Calculations with PBE in GPAW were used to determine at which pressure the density of Li2Au3Cl6 (C2/m) comes to 5.912 g/cm³, within 0.060 g/cm³. Runs are available at 0, 1.5, 3 and 4.5 GPa and at no other settings, which means the setting in question can only be one of these.

Starting at 0 GPa, the calculation gives 4.969 g/cm³. It is known that pressure raises the density. With the current value too low, this pointed the search toward 1.5 GPa, and the run there gave 5.548 g/cm³.

Drawing a straight line through the two most recent points puts the target at roughly 2.4 GPa, and the run at 3 GPa, the nearest available setting, yields 5.878 g/cm³. That is close enough to 5.912 g/cm³ to fall within the tolerance, and no further runs were needed.